Our goal here: a band gap of 1.76 eV for Ca4ZnO5 (I4/m), within 0.03 eV, by choosing the right thickness of a film with (110) faces. All runs are done with PBE in VASP. Runs can only be done at the following settings: 5.3, 10.6, 15.9 and 21.1 Å.

The first setting is 10.6 Å, which gives 2.25 eV.

We are above the target and do not yet know which way to go, so we also run at 5.3 Å. That gives 1.75 eV.

The result lies within the tolerance, which completes the search.